Which of 9 crystals of space group I-4m2 has an isotopically pure lattice thermal conductivity at 300 K of 19.8 W/(m K), within 4.0 W/(m K)? To find out, the isotopically pure lattice thermal conductivity at 300 K is calculated for one candidate at a time with PET-OMAD-S in UPET 0.3.1.

The table below lists, for each candidate, the transverse speed of sound obtained in earlier calculations.

\begin{tabular}{lr}
\hline
candidate & transverse speed of sound (km/s) \\
\hline
AlB2AsP2 & 4.6 \\
KLiZnTe2 & 1.6 \\
Al2InSbAs2 & 2.5 \\
Mg2CdS3 & 2.4 \\
AlGa2SbP2 & 2.9 \\
Zn2HgTe2Se & 1.7 \\
AlIn2P3 & 2.9 \\
AlGa2N3 & 4.5 \\
AlGa2AsP2 & 3.3 \\
\hline
\end{tabular}

Since earlier results for crystals of space group I-4m2 show that a higher transverse speed of sound mostly goes with a higher isotopically pure lattice thermal conductivity at 300 K, the transverse speed of sound of each candidate serves as a guide in choosing which one to try.

We start with AlGa2N3, for which the calculation gives 112.5 W/(m K). Because the last value is too high, the next candidate should have a lower transverse speed of sound. Mg2CdS3, at 2.4 km/s, is chosen and yields 8.8 W/(m K). If the last two results are joined by a straight line, the target falls at a transverse speed of sound of about 2.6 km/s. The nearest candidate still available is Al2InSbAs2, at 2.5 km/s, with a result of 18.4 W/(m K). Because this result meets the target of 19.8 W/(m K) within the tolerance, this crystal is the one the search was after.